Among 13 crystals that contain magnesium, one with an effective electron mass of 2.41 mₑ, within 0.01 mₑ, was to be found. Candidates were calculated one at a time with PBEsol in the unnamed plane-wave code. The table below gives the minimum direct gap for each candidate, as obtained in earlier calculations.

```
candidate           minimum direct gap (eV)
Mg6Se5S (R3)                           2.59
CaMg2Bi2 (P-3m1)                       0.51
MgPb2Se2S (Cmc2_1)                     1.00
Mg2ZnHgS4 (Cm)                         1.30
MgSe (zinc blende)                     2.52
MgCdSeS (Pmm2)                         1.58
Mg2HfTiO6 (P4/mmm)                     1.20
Mg2Cd3Te3Se2 (Cm)                      1.07
Mg6ZnO7 (R-3m)                         3.48
MgAl4As4Se (R3m)                       1.57
LiMg2InS4 (I-42m)                      2.65
Li4Mg2SiGeO8 (Pm)                      4.26
La2MgHfO6 (R-3)                        4.43
```

Among crystals that contain magnesium, earlier results indicate that the effective electron mass is mostly larger where the minimum direct gap is larger. This served as a guide in the search.

The search was started with Mg2Cd3Te3Se2, which gave 0.11 mₑ. Too low a result was obtained, and the next candidate, La2MgHfO6, was picked for its larger minimum direct gap of 4.43 eV. Its result is 2.40 mₑ. The target of 2.41 mₑ is met within the tolerance, so this crystal is the one that was sought.